A target minimum direct gap among crystals of three elements

For a set of 14 crystals of three elements, the task is to find one with a minimum direct gap of 1.9 eV, within 0.2 eV. Candidates are calculated one by one with PBEsol in GPAW 26.7.0. All structures used here had first been relaxed with PBE. The mean atomic mass is already known for each candidate and is listed in the table below.

| candidate | structure | mean atomic mass (u) |
|---|---|---|
| GeSnO4 | P-42_1m | 42.56 |
| GeSnO4 | P2_1 | 42.56 |
| BaLi2Se2 | I4/mmm | 61.83 |
| CdPbS2 | Pmn2_1 | 95.93 |
| Rb2SnBr6 | Fm-3m | 85.45 |
| Si2GeC3 | P6_3mc | 27.47 |
| SrTiO3 | I4/mcm | 36.70 |
| Hf3SnO8 | P-43m | 65.18 |
| Si2N2O | Cmc2_1 | 20.04 |
| ScHO2 | Pnma | 19.49 |
| Cd2SnO4 | Pbam | 58.22 |
| CaWO4 | I4_1/a | 47.99 |
| InI3O9 | P6_3 | 49.19 |
| SnSiO4 | R-3m | 35.13 |

Among crystals of three elements, a higher mean atomic mass has mostly come with a smaller minimum direct gap in earlier results. The search used this to decide which candidate to try.

We start with Cd2SnO4, which gives a minimum direct gap of 0.3 eV. Because this is too low, we move to a lower mean atomic mass and calculate SnSiO4, whose mean atomic mass is 35.13 u. This gives 2.4 eV. This is too high, so a crystal with a higher mean atomic mass is next: GeSnO4 (P-42_1m), whose mean atomic mass is 42.56 u. It gives 0.6 eV. The last two results give a linear estimate of about 37.19 u for the mean atomic mass. Among the candidates left, SrTiO3 is closest with 36.70 u, and its result is 1.9 eV. This crystal is therefore the one the search was looking for.